I want to find which of 10 crystals that contain magnesium has a volume per atom of 26.46 Å³, within 0.40 Å³. I calculate the volume per atom for one candidate at a time with PET-OMAD-S in UPET.

The mean atomic mass is already known for every candidate and is listed below.

```
candidate	mean atomic mass (u)
Mg3Zn4HgS8 (R3m)	49
LiMgP (Pnma)	21
LiMgN (half-Heusler)	15
MgCuBi (half-Heusler)	99
Mg3SbP (Cmme)	45
MgSnPbS3 (I4mm)	74
Mg3ZnSe4 (Cmmm)	57
MgGaP2C2 (Pmm2)	30
MgSiS3 (R-3)	30
Mg2PbTe2Se (Imm2)	98
```

I go by a trend among crystals that contain magnesium: a higher mean atomic mass usually comes with a larger volume per atom.

First run: LiMgN, with a volume per atom of 10.25 Å³.

That is too low, so next is a crystal with a higher mean atomic mass: Mg2PbTe2Se, at 98 u. It gives 34.83 Å³.

The linear estimate from the last two results is a mean atomic mass of about 70 u. The closest remaining candidate is MgSnPbS3, at 74 u, which gives 22.81 Å³.

I am closing this search without a match. Going by the results so far and the rule I used to pick candidates, the crystal I want should have a mean atomic mass between 74 u and 98 u, but none of the untried candidates falls in that range. The closest I got, after three runs, was 22.81 Å³, for MgSnPbS3.